The question was which of 13 crystals that contain zinc has a minimum direct gap of 0.8 eV, to within 0.1 eV. I calculated the minimum direct gap for one candidate at a time with r2SCAN+D3(BJ) in VASP. For the geometries, I used structures that had been relaxed with PBEsol beforehand. The mean atomic mass of every candidate is already known and is listed below.

```
candidate     structure  mean atomic mass (u)
ZnHg2PbTe4         Pmm2                 148.0
KZn2BO3F2           R32                  29.6
Zn5Te3Se2           R3m                  86.8
ZnCdO2            P-4m2                  52.4
ZnCdTe2            P3m1                 108.2
Zn5SeS4              Cm                  53.4
ZnS         zinc blende                  48.7
MgZnTe2              Cm                  86.2
Zn5TeSe2S2         Imm2                  67.7
Zn3CdSe4           P3m1                  78.1
Mg5ZnO6           P-3m1                  23.6
MgZnO2           Pmn2_1                  30.4
Zn3CdO4            P3m1                  46.6
```

For crystals that contain zinc, previous results suggest that where the mean atomic mass is higher, the minimum direct gap is mostly smaller. I let that guide the search.

For KZn2BO3F2, the first candidate, the minimum direct gap came out as 4.4 eV. Being above the target, this pointed towards a higher mean atomic mass, so I took ZnHg2PbTe4 next, with a mean atomic mass of 148.0 u, and got 0.8 eV. So this is the crystal in question, and the search ended after two runs.